MoTe2 (single layer): steering its mean nearest-neighbour distance with the biaxial strain in its plane

Calculations with AM05 in SIESTA are used to find the biaxial strain in its plane at which the mean nearest-neighbour distance of MoTe2 (single layer) comes to 2.743 Å, within 0.001 Å. The available runs cover 0, +0.8, +1.6 and +3.2 % and nothing in between.

A first run at +1.6 % returns 2.750 Å. The value so far is too high. Since stretching a crystal usually moves its atoms apart, the next setting to try is +0.8 %, which gives 2.746 Å. A linear estimate from the last two results points to about +0.20 %. We run the nearest available setting, 0 %, and get 2.743 Å. With 2.743 Å at 0 %, the target is reached, after three runs.

Listed below, in order of execution, are the runs that the text has just walked through.

\begin{tabular}{lr}
\hline
strain (\%) & mean nearest-neighbour distance (Å) \\
\hline
1.6 & 2.750 \\
0.8 & 2.746 \\
0 & 2.743 \\
\hline
\end{tabular}